### Tuning the strain normal to the plane of SnO2 (rutile) through the biaxial strain in the (110) plane

Which biaxial strain in the (110) plane puts the strain normal to the plane of SnO2 (rutile) at 0.972 %, allowing 0.090 % either way? Runs with PBEsol in GPAW provide the answer. Runs were possible at a fixed set of values, namely -2.4, -1.2, +1.2 and +2.4 %.

The search begins at +2.4 %, which gives -0.883 %.

So far the value is too low. Physics tells us that a crystal that is stretched in a plane usually gets thinner across it. That points the search toward -1.2 %. The run there gives 0.468 %.

By a linear estimate, the target lies near -2.5 %. The next run uses the closest setting, -2.4 %. It returns 0.951 %.

The value falls within the tolerance. With three runs, the search is complete.